Calculations with LDA in the unnamed plane-wave code are used to identify, among 13 crystals of space group R-3m, a crystal with a density of 10.48 g/cm³, within 0.40 g/cm³. Candidates are taken one at a time.

The candidates and their known mean atomic mass are listed below.

| candidate | mean atomic mass (u) |
|---|---|
| Zr2HfWF12 | 48.3 |
| Fe3Co4 | 57.6 |
| AlAu | 112.0 |
| Sn2SeS3 | 68.8 |
| CoAg | 83.4 |
| P4Te3 | 72.4 |
| FeIr | 124.0 |
| Cu4Pt | 89.9 |
| CoAgO2 | 49.7 |
| Al7Tl | 49.2 |
| Al7In | 38.0 |
| Al7Ga | 32.3 |
| NaCoO2 | 28.5 |

Previous results for crystals of space group R-3m show mean atomic mass and density rising together in most cases, those with a higher mean atomic mass having a higher density. This was used to direct the search.

1. The first candidate is FeIr, with a calculated density of 16.64 g/cm³.
2. This result is too high, so a crystal with a lower mean atomic mass is taken next: CoAg, with 83.4 u. It gives 10.49 g/cm³.

This crystal is therefore the one sought.